For PtS2 (CdI2 type), we look for the biaxial strain in the (10-10) plane that gives an in-plane stress of 3.1 GPa within 0.3 GPa. Each run is a calculation with rVV10 in the unnamed plane-wave code. Calculations can be carried out only at the following settings: -3, -1.5, +1.5 and +3 %.

The first run, at +1.5 %, gives 1.6 GPa.

Because the current value is too low and more stretching needs more tensile stress, the setting is moved accordingly. The run at +3 % gives 3.1 GPa. With this value the target of 3.1 GPa is met within the tolerance, and the search is finished.